**Choice of biaxial strain in the (110) plane for a target density in Ba2SnO4 (I4/mmm)**

The biaxial strain in the (110) plane at which the density of Ba2SnO4 (I4/mmm) equals 6.680 g/cm³, to within 0.030 g/cm³, is found by calculations in VASP 6.6.1 with PBEsol. The set of settings for which results can be obtained is limited to -3, -1.5, 0, +1.5 and +3 %.

At −1.5 %, the first run yields 6.817 g/cm³. The current result is too high. It is known that stretching a crystal usually lowers its density. The search therefore moves to +1.5 %, which yields 6.564 g/cm³.

The linear estimate from the last two runs is about +0.1 %. The next run is at the nearest setting, 0 %, and gives 6.691 g/cm³. This meets the target 6.680 g/cm³ within the tolerance. The search ends, having taken three runs.